To find which of 13 crystals of three elements has a minimum direct gap of 5.45 eV within 0.20 eV, I calculated the candidates one by one with GLLB-SC in GPAW. Prior to these calculations, the crystal structures were relaxed with rev-vdW-DF2.

For all candidates, the mean atomic mass is known beforehand. The values are listed below.

| candidate | structure | mean atomic mass (u) |
|---|---|---|
| Ge2NF | Aem2 | 44.6 |
| MgGeF4 | Pmn2_1 | 28.8 |
| AlBN2 | Amm2 | 16.5 |
| WMo3Te8 | Pmm2 | 124.4 |
| ScB2N3 | Amm2 | 18.1 |
| Sn2SeS | Pmn2_1 | 87.1 |
| WMoO6 | Pm | 47.0 |
| WMoS4 | P-6m2 | 68.0 |
| GeSn3O4 | C2/m | 61.6 |
| ZrSeS | P3m1 | 67.4 |
| SnPb3O4 | I4mm | 100.5 |
| Ge8Se7S | Cm | 72.9 |
| Sn2SeS | P2_1/m | 87.1 |

To choose among the candidates, I relied on earlier results for crystals of three elements: in these, the minimum direct gap is mostly smaller where the mean atomic mass is higher.

Starting with WMo3Te8, I obtain 1.20 eV.

The value is below the target. Moving to a lower mean atomic mass, I calculated WMoO6, whose mean atomic mass is 47.0 u, and found 3.70 eV.

Because this is too low, I picked AlBN2 next, with a lower mean atomic mass (16.5 u). The calculation yields 5.45 eV.

The search therefore ends here, with this crystal as the one sought.